Finding the strain along [100] under uniaxial stress that gives BaSrTi2O6 (P4/mmm) the wanted mean nearest-neighbour distance

Using PBEsol in the unnamed code, we look for the strain along [100] under uniaxial stress at which BaSrTi2O6 (P4/mmm) reaches a mean nearest-neighbour distance of 2.1173 Å, allowing 0.0010 Å either way. Runs can only be done at the following settings: -2.4, -1.2, 0, +1.2 and +2.4 %.

The first result, at 0 %, is 2.1261 Å.

Given that stretching a crystal usually moves its atoms apart, and with the last value too high, the search moves on to -1.2 %. That run gives 2.1178 Å.

This falls inside the tolerance, so the search is finished.